# Search over strain along [001] under uniaxial stress for a target mean nearest-neighbour distance in Mg3ZnO4 (P4/mmm)

This search looks for the strain along [001] under uniaxial stress that brings the mean nearest-neighbour distance of Mg3ZnO4 (P4/mmm) to 2.0716 Å within 0.0040 Å. All runs use rigid-ion Morse in LAMMPS. Only the settings -4.5, -3, -1.5 and 0 % were available for the runs.

Starting at -3 %, the calculation gives 2.0412 Å.

With the value too low, the choice of the next setting follows from the fact that stretching a crystal usually moves its atoms apart. It is -1.5 %, with a result of 2.0722 Å. Here the target of 2.0716 Å is met within the tolerance, after two runs in total.